To find which of 12 crystals that contain arsenic reaches a volume per atom of 27.15 Å³, to within 0.70 Å³, the candidates go through PBEsol calculations in VASP 6.6.1 one at a time.

What is known in advance is the mean atomic mass of each candidate, given in the following table.

```
candidate              mean atomic mass (u)
In6SbAsP4 (Pm)                           84
Al2GaSb3As4P2 (Cm)                       71
AlGaInAs3 (Pmm2)                         73
Al2B2AsN3 (P3m1)                         24
Sr2ScAsO6 (P4/mmm)                       39
GaInAs2 (Pm)                             84
Ba4CdSnAs4 (Cm)                         108
Ca6As2I2Br3Cl (P-4m2)                    66
In5As3N2 (C2)                            83
Mn3Co3AsP2 (P-6)                         53
TbCdAs (P-6m2)                          115
Ti2AlAs3 (P-6m2)                         58
```

The search is guided by earlier results for crystals that contain arsenic, in which a higher mean atomic mass usually came with a larger volume per atom.

The search starts with In5As3N2, whose volume per atom turns out to be 22.16 Å³.

That is too low, so the next candidate should have a higher mean atomic mass: Ba4CdSnAs4, at 108 u. It gives 32.54 Å³.

Since the result is too high, the search turns to In6SbAsP4, whose mean atomic mass is lower at 84 u. Its result is 27.27 Å³.

That is close enough to the target to end the search, after three runs, with this crystal.